This page records a search for the strain along [001] under uniaxial stress that brings the transverse strain of Nb3Ga (Pm-3n) to -0.887 % (tolerance 0.090 %), using PBE in GPAW. Runs are possible at -3, -1.5, +1.5 and +3 % and at no other settings.

I began with -1.5 % and got 0.509 %. The result so far is too high. Since a crystal that is stretched in one direction usually shrinks across it, I moved to +3 %, which gives -0.925 %. That is close enough to -0.887 %, so I ended the search here.